The aim was to find the share of In replaced by Ga at which AlIn4As5 (Cm) attained a volume per atom of 24.21 Å³ within 0.20 Å³. Calculations were performed with PET-OMat-S in UPET 0.3.1. Only the settings 0, 37.5, 62.5, 87.5 and 100 % were available for the calculations.

The starting point was 37.5 %, with a result of 26.56 Å³.

As the value lay above the target and its dependence on the setting was not yet known, a second point at 87.5 % was calculated. It gave 24.33 Å³. The target was met at 87.5 %, with 24.33 Å³, after two runs.